# Adjusting strain along [100] under uniaxial stress to set the uniaxial stress of Hf3SnO8 (Pmm2)

For Hf3SnO8 (Pmm2), the strain along [100] under uniaxial stress giving a uniaxial stress of -2.2 GPa, within 0.4 GPa, was sought. The runs used PET-OMAD-S in UPET. Runs were available for -2, -1, +1 and +2 %, and only for these.

The search began at -2 %, which gave -4.4 GPa.

The result up to this point was too low, and more stretching needs more tensile stress. The search accordingly moved to -1 %, where the value was -2.1 GPa.

This result, -2.1 GPa at -1 %, met the target, and the search stopped after two runs.